**Tuning the lattice parameter b of ZrWMo2Te6Se2 (Pm) by changing the pressure**

Here we want to know what pressure brings the lattice parameter b of ZrWMo2Te6Se2 (Pm) to 3.443 Å, within a tolerance of 0.006 Å. Each step is a calculation with r2SCAN+rVV10 using VASP. In this tutorial, the only settings we can run are 0, 2, 4 and 8 GPa.

At 0 GPa, the first run comes out at 3.555 Å. So far the value is too high. Since pressure usually shortens the lattice parameters, the next setting should lie on the side this points to, so we try 2 GPa. It gives 3.524 Å. Using a straight line through the two latest results, the estimate is about 7.2 GPa. The closest setting we can use is 8 GPa, and it yields 3.444 Å. With 3.444 Å at 8 GPa, we have reached the target. The search took three runs.